# Screening crystals of three elements by effective electron mass

Here the question is which of 16 crystals of three elements reaches an effective electron mass of 0.126 mₑ, within 0.030 mₑ. We answer it by calculating one candidate after another with WC in FLEUR. A prior relaxation with PBE supplies the crystal structures for these calculations.

Previous calculations fix the band gap of every candidate. The table below gathers these results.

| candidate | structure | band gap (eV) |
|---|---|---|
| GaInO3 | P6_3/mmc | 1.203 |
| Sc3AlO6 | R3 | 4.308 |
| B2PN | P3m1 | 0.333 |
| Na2HCl | P4/mbm | 2.644 |
| Ge3SnO8 | Cmmm | 0.767 |
| Zn4HgS5 | R3m | 0.706 |
| BaTiO3 | cubic perovskite | 1.723 |
| Si3CO8 | Cmmm | 1.962 |
| BaSrF4 | R-3m | 6.540 |
| MgZnTe2 | P-4m2 | 1.361 |
| SrTiO3 | cubic perovskite | 1.782 |
| CaTiO3 | cubic perovskite | 1.830 |
| B2TeS2 | I4_1md | 1.741 |
| Mg3ZnO4 | Cmmm | 3.118 |
| PbClF | P4/nmm | 3.317 |
| Sr4Sb2O | I4/mmm | 0.971 |

Among crystals of three elements, a larger band gap mostly goes with a larger effective electron mass, as earlier results show. The search uses this to pick candidates. A calculation for Sr4Sb2O, the first candidate, yields 0.218 mₑ. Since the value is too high, the search moves to Zn4HgS5, whose band gap is smaller at 0.706 eV. Its result is 0.120 mₑ. This matches the target of 0.126 mₑ, and the search stops after two runs.